This search runs through 9 crystals that contain titanium, one calculation at a time, until one has a density of states near the Fermi level of 0.669 states/eV per atom, within 0.040 states/eV per atom. All calculations use TPSS in Quantum ESPRESSO. The atomic positions and cell shapes come from an earlier relaxation with r2SCAN, a different method from the one used for the values themselves.

To guide the choice, the table below gives the mean atomic mass of each candidate, which is known in advance.

```
candidate,structure,mean atomic mass (u)
TiS,WC type,40
TiWSi2,Pmn2_1,72
ZrTi2MoSi4,C2/m,49
TiCo3Ru3Mo,P4mm,78
TiTaCo2Ru2,Imm2,91
Ti2TaW3,P3m1,138
BaTiS3,cubic perovskite,56
Ti2TaRu4W,P4/mmm,108
Ba2TiTaO6,P4/mmm,60
```

Earlier results for crystals that contain titanium show that those with a higher mean atomic mass mostly have a higher density of states near the Fermi level as well. This trend guides the choice among the candidates. The first candidate is BaTiS3, whose density of states near the Fermi level comes out at 0.211 states/eV per atom. Since the value falls short, the search moves to TiTaCo2Ru2, whose mean atomic mass of 91 u is higher. It gives 1.224 states/eV per atom. A linear estimate from the two latest results suggests a mean atomic mass of roughly 72 u. Among those not yet tried, TiWSi2 is nearest, with 72 u. Its result is 0.448 states/eV per atom. Following a straight line through the latest pair of results gives a mean atomic mass of about 77 u. At 78 u, TiCo3Ru3Mo is the closest candidate left, and it gives 1.148 states/eV per atom. After four runs, the search comes up empty. The results point to a mean atomic mass somewhere between 72 u and 78 u for the wanted crystal, but no remaining candidate has one there. The nearest was TiWSi2, at 0.448 states/eV per atom.